### Finding the share of Si replaced by Hf that gives SiO2 (P4_2/mnm) a chosen lattice parameter c

We want to find the share of Si replaced by Hf at which SiO2 (P4_2/mnm) has a lattice parameter c of 2.8478 Å, give or take 0.0300 Å. To get there we run SevenNet-l3i5 calculations in SevenNet 0.13.0. The list of possible settings is short: 0, 25, 50, 75 and 100 %. Nothing outside that list can be run.

At 0 %, our first calculation comes out at 2.6927 Å. Starting at the edge of the available settings gave a value below what we want. Nothing lies past that edge, so the search can only continue inward, with 25 %. That run gives 2.8573 Å. That falls within the tolerance, so we are done.